At which pressure does the minimum direct gap of Al3As2P (Imm2) reach 2.98 eV, within 0.01 eV? This is determined by calculations with B3LYP in PySCF 2.15.1. Relaxation of the structures had been done with PBE in advance. Only the settings 0, 1.5, 3 and 6 GPa are available for calculation.

Run 1, at 0 GPa: 3.10 eV. The first run was made at an end of the available range and gave a value that was too high, so only settings on one side remain. 1.5 GPa was run next and gave 3.07 eV. A straight line through the last two runs reaches the target at about 6.0 GPa. The nearest available setting, 6 GPa, gives 2.98 eV. This is within the tolerance, and the search ends.